## Finding a target in-plane stress for PtSe2 (CdI2 type) by varying the biaxial strain in the (0001) plane

Our question is simple to state: what biaxial strain in the (0001) plane brings the in-plane stress of PtSe2 (CdI2 type) to -3.14 GPa, to within 0.30 GPa? Calculations with PBE+D3(BJ) in VASP will tell us. Runs are available at -1.5, -0.75, +0.75 and +1.5 % and at no other settings.

Starting at -0.75 %, the calculation returns -1.47 GPa.

A value that is too high can be corrected with some basic physics: more stretching needs more tensile stress. So we move to -1.5 %. This gives -2.94 GPa.

This is within the tolerance of the target, so the search ends here after two runs.